We want the band gap of Al3B2As3P2 (R3m) to come to 0.256 eV, give or take 0.020 eV, by changing the biaxial strain in the (11-20) plane. Each run is a calculation with PBE in VASP. Only the following settings are available for runs: -3, -2, -1 and 0 %.

At -1 %, the starting point, the result is 0.567 eV. We are above the target and do not yet know in which direction the value falls, so a second run is made at -2 %. It yields 0.420 eV. The linear estimate from the last two runs is about -3.1 %. The nearest setting we can use is -3 %, and it yields 0.245 eV. This result is close enough to the target of 0.256 eV, and we stop here after three runs.